Target minimum direct gap among crystals of four elements

Sought is a crystal among 14 crystals of four elements whose minimum direct gap is 2.98 eV (within 0.10 eV). Candidates are calculated one after the other with PBE, using GPAW. All structures had been relaxed beforehand, with PBEsol. The table below gives the known mean atomic mass of every candidate.

```
candidate   structure  mean atomic mass (u)
Ag4Bi4Se7S        R3m                115.77
BaCaTi2O6      P4/mmm                 36.91
ScGaInN3           Cm                 45.25
YAlGa2As4          Pm                 69.38
K2LuAgI6        Fm-3m                112.24
ScGa2InO6       P-3m1                 39.52
KNaH2O2            Pm                 16.02
Ca2ZrPbO6       Fm-3m                 47.46
SrTi2PbO6        Amm2                 48.65
Ga2InAs2P       I-4m2                 72.51
Ga7SbAs2P4         Cm                 63.11
Zn4TeSe2S        Pmm2                 72.39
AlGa4InP6          Cm                 50.54
GaIn2AsP2        Imm2                 72.71
```

The candidates were chosen with the help of a trend seen in earlier results for crystals of four elements: where the mean atomic mass is higher, the minimum direct gap is mostly smaller. For K2LuAgI6, the first candidate, a minimum direct gap of 2.28 eV is calculated. Too low a value is found, so the search moves to a lower mean atomic mass. For GaIn2AsP2, with 72.71 u, 0.60 eV is obtained. Against the rule of thumb, GaIn2AsP2 led further from the target, which shows that more than the mean atomic mass matters. The search is continued nonetheless. Since the value is too low, a lower mean atomic mass is looked for. KNaH2O2 (16.02 u) is chosen and gives 2.98 eV. The target of 2.98 eV is met within the tolerance, so this crystal is the one that was looked for.